Using optB88-vdW in CP2K, I compute the maximum zone-centre phonon frequency without LO shift of one candidate after another among 11 crystals that contain platinum until one is at 156.6 cm⁻¹ to within 20.0 cm⁻¹.

Known beforehand for all candidates: the mean atomic mass, as follows.

```
candidate             mean atomic mass (u)
HfPtSe2S2 (Pm)                          99
AlCuAgPt (Pmmm)                         98
YPtSb (half-Heusler)                   135
PtSnS4 (C2/m)                           74
PtSnTe4 (P-3m1)                        137
TiAlPt2 (P4/mmm)                       116
ZrPtS4 (C2/m)                           69
ZrPtS4 (P3m1)                           69
ZnPt (P4/mmm)                          130
Pt2BrN (P-4m2)                         121
Pt2NCl (P-4m2)                         110
```

From what I have seen before for crystals that contain platinum, the maximum zone-centre phonon frequency without LO shift tends to fall as the mean atomic mass rises. I pick candidates on that basis.

The first candidate is ZrPtS4 (C2/m), and its maximum zone-centre phonon frequency without LO shift comes out as 340.4 cm⁻¹. Above target. Next candidate: AlCuAgPt, mean atomic mass 98 u, which is higher. It gives 223.9 cm⁻¹. A straight line through the last two results puts the target at a mean atomic mass of about 115 u. Among those left, TiAlPt2 comes nearest (116 u), and it gives 319.7 cm⁻¹. With TiAlPt2 the result got further from the target, so the mean atomic mass alone does not decide it. To bring the value down I chose PtSnTe4, whose mean atomic mass of 137 u is higher. Its result is 153.6 cm⁻¹. That matches 156.6 cm⁻¹ within tolerance, so I have my crystal.